Take 15 crystals that contain vanadium. We look for an elastic constant C11 of 319.5 GPa, with a tolerance of 10.0 GPa. We calculate one crystal after another with PET-OMat-S in UPET 0.3.1. We start from what earlier calculations give us. That is the formation energy of every candidate, listed below.

| candidate | structure | formation energy (eV/atom) |
|---|---|---|
| V3Al2N | P4_132 | -0.643 |
| VWSi3Ge | P4mm | -0.281 |
| Ti2Nb2VN5 | I4mm | -1.272 |
| V2FePd | P4/mmm | -0.161 |
| VC | rock salt | -0.477 |
| VNi2RuSi8 | P4/mmm | -0.242 |
| TiVC2 | P4/mmm | -0.675 |
| Zr2VCN2 | P-3m1 | -1.205 |
| Ta3V8W | R3m | -0.121 |
| Ti3V3Tl2C2 | P-4m2 | -0.254 |
| Ta3Nb2VN6 | P-6 | -1.074 |
| VAlC2 | R-3m | -0.024 |
| Nb3V3Mn2 | R3m | -0.048 |
| VMoSi | half-Heusler | 0.429 |
| V2GaC | R3m | -0.522 |

Earlier results give us a hint for crystals that contain vanadium. Those with a higher formation energy mostly have a lower elastic constant C11. We let this guide the choice.

The search begins with Ta3Nb2VN6. Its elastic constant C11 is 468.1 GPa. The value is above the target. Next comes a crystal with a higher formation energy: V2GaC, at -0.522 eV/atom. Its result is 312.0 GPa. That result falls inside the tolerance. The search ends here with this crystal, after two runs.